**Matching a set change in volume per atom: survey of point defects in crystals that contain selenium**

Which of 12 point defects in crystals that contain selenium has a change in volume per atom of −1.298 %, within 0.300 %? Candidates are calculated one by one, using r2SCAN+D3(BJ) in GPAW 26.7.0. The distance to the site's neighbours of each candidate is known from earlier calculations and is listed below.

\begin{tabular}{lrrr}
\hline
candidate & crystal structure & defect & mean distance to neighbours (Å) \\
\hline
WTeSe & P6\_3mc & P-doped, cell of 24 atoms & 2.3979 \\
NbMoTeSe3 & P3m1 & As-doped, cell of 24 atoms & 2.5402 \\
Sb4Se3S3 & P2\_1/m & 12.5\% Cd & 2.7805 \\
Mo2TeSe3 & P3m1 & 12.5\% Ta & 2.5650 \\
Zn2Cd2TeSe3 & P3m1 & 25\% Al & 2.5501 \\
W2SeS3 & Pmm2 & Re-doped, cell of 24 atoms & 2.3921 \\
HfTiTe2Se2 & P3m1 & Sn-doped, cell of 24 atoms & 2.8096 \\
W4Se5S3 & Pm & 25\% Ta & 2.5041 \\
NbWTeSe3 & P3m1 & Bi-doped, cell of 24 atoms & 2.8060 \\
GaIn3Se2S2 & Pm & 25\% Br & 2.8533 \\
TaWSe2S2 & P3m1 & 25\% P & 2.2985 \\
PtSe2 & CdI2 type & Bi-doped, cell of 27 atoms & 2.7737 \\
\hline
\end{tabular}

Among point defects in crystals that contain selenium, a larger distance to the site's neighbours has generally gone with a larger change in volume per atom in earlier results, and the search is steered accordingly.

We began with TaWSe2S2 with 25% P, which gives −3.218 %.

The value falls short of the target. We therefore moved to P-doped WTeSe, whose distance to the site's neighbours is larger at 2.3979 Å, and obtained −1.165 %.

That matches the target of −1.298 %, so this is the crystal being looked for.